Which of 8 crystals that contain lanthanum has a Fermi velocity of 4.97 ×10⁵ m/s, within 0.09 ×10⁵ m/s? Candidates are calculated one at a time with SCAN in VASP 6.6.1. Before these calculations, each structure was relaxed with PBEsol. Each candidate is listed with its known mean atomic mass:

| candidate | structure | mean atomic mass (u) |
|---|---|---|
| LaCu2Si | R-3m | 73.5 |
| LaTl3 | Cu3Au type | 188.0 |
| LaPd3 | Cu3Au type | 114.5 |
| LaZn2 | P6/mmm | 89.9 |
| LaCo2Si | R-3m | 71.2 |
| LaNi2Si | R-3m | 71.1 |
| LaPt2Si | R-3m | 139.3 |
| LaPd2Si | R-3m | 95.0 |

Among crystals that contain lanthanum, earlier results show that a higher mean atomic mass mostly goes with a higher Fermi velocity. This guides the choice of candidates.

The first candidate is LaNi2Si, with a Fermi velocity of 4.74 ×10⁵ m/s. To raise the result, LaCu2Si is tried, with a higher mean atomic mass of 73.5 u. It gives 4.99 ×10⁵ m/s. The search stops here, since this crystal matches 4.97 ×10⁵ m/s.